Finding the pressure that gives KTaS3 (R3m) a chosen density

I tried to determine the pressure at which KTaS3 (R3m) reaches a density of 4.99 g/cm³, allowing a deviation of 0.02 g/cm³. All runs were done with PBEsol in CP2K. Runs were possible only at 0, 2, 4 and 6 GPa, so I had to choose from these values.

For a starting point I chose 0 GPa. This gave 4.66 g/cm³.
The value so far was too low. Since pressure raises the density, I moved to 2 GPa, which gave 4.79 g/cm³.
I drew a straight line through my last two results, which crosses the target near 5.1 GPa. The nearest setting available was 6 GPa, giving 5.00 g/cm³.
Because this result is within the tolerance of the target, I did not need any further runs.